Locating a wanted maximum zone-centre phonon frequency without LO shift among crystals that contain palladium

I ask which of 9 crystals that contain palladium has a maximum zone-centre phonon frequency without LO shift of 838 cm⁻¹, within 7 cm⁻¹, and calculate the maximum zone-centre phonon frequency without LO shift for one candidate at a time with SevenNet-0 in SevenNet. The mean atomic mass of each candidate is already known and is listed below.

| candidate | structure | mean atomic mass (u) |
|---|---|---|
| FePd | WC type | 81.13 |
| Cu2AuPd6Sn3 | Pmmm | 109.89 |
| CoPdPt2Si4 | Pm | 83.48 |
| Ta2PdO6 | Cmmm | 62.70 |
| Mn5Pd3Pt2 | P2/m | 98.41 |
| Nb3CoPd2Ge3 | Amm2 | 85.38 |
| NiPdPb | P4/nmm | 124.10 |
| NiPdPtRu | Pmmm | 115.32 |
| PdRuGe | P4/nmm | 93.37 |

For crystals that contain palladium, earlier results show that a lower maximum zone-centre phonon frequency without LO shift mostly comes with a higher mean atomic mass. This guides my choice among the candidates.

A first calculation, for Cu2AuPd6Sn3, gives a maximum zone-centre phonon frequency without LO shift of 159 cm⁻¹.

That is too low, so I turn to a crystal with a lower mean atomic mass: Ta2PdO6, whose mean atomic mass is 62.70 u. It gives 837 cm⁻¹.

This crystal fits 838 cm⁻¹, and it ends the search after two runs.